The question here is which share of Sb replaced by As gives MgIn2Sb (Cm) a density of 6.047 g/cm³, within 0.020 g/cm³. It is answered by a series of PBEsol calculations in VASP. Calculations are available only at the settings 0, 25, 50, 75 and 100 %.

Starting at 100 %, the calculation produces 5.700 g/cm³.

The result of the first run, made at an end of the range, is too low. Only settings on one side are left, and 50 % comes next, giving 5.954 g/cm³.

The last two results, joined by a straight line, point to about 32 %. Since the nearest available setting is 25 %, the next run is made there. It gives 6.052 g/cm³.

This meets the target of 6.047 g/cm³ within the tolerance, and the search concludes after three runs.